For Ti2CN (P4/mmm), the Fermi velocity depends on pressure. Which value gives 6.195 ×10⁵ m/s, within 0.006 ×10⁵ m/s? PBEsol calculations in VASP decide. The choice of settings is fixed. Calculations can be done at 0, 2, 4, 6 and 8 GPa, and at no other values.

Run one is at 0 GPa. It yields 6.075 ×10⁵ m/s. Because the first run sat at the end of the range and came out too low, only one side can be searched. 4 GPa is tried next. It yields 6.143 ×10⁵ m/s. Closer, but not there. A run further on, at 6 GPa, gives 6.176 ×10⁵ m/s. A straight line through the last two runs reaches the target near 7.2 GPa. The closest available setting is 8 GPa. It gives 6.208 ×10⁵ m/s. No setting meets the tolerance. The target of 6.195 ×10⁵ m/s lies between the results for 6 GPa and 8 GPa, which are neighbours. Neither is close enough. The closest is 8 GPa, with 6.208 ×10⁵ m/s. A straight line between the two results reaches the target at about 7.2 GPa.